## Setting the volume per atom of CaCN2 (R-3m) by biaxial strain in the (0001) plane

The goal is the biaxial strain in the (0001) plane at which CaCN2 (R-3m) has a volume per atom of 14.70 Å³, to within 0.03 Å³. Each run uses PBE in SIESTA 5.4.2. The available settings are -0.8, 0, +0.8 and +1.6 %. No others can be computed.

A first calculation at 0 % gives 14.89 Å³.

So far the result is too high. We know that stretching a crystal usually gives it more volume. That points to -0.8 %, which gives 14.71 Å³.

That is within the tolerance, so no further run is needed. Total: two runs.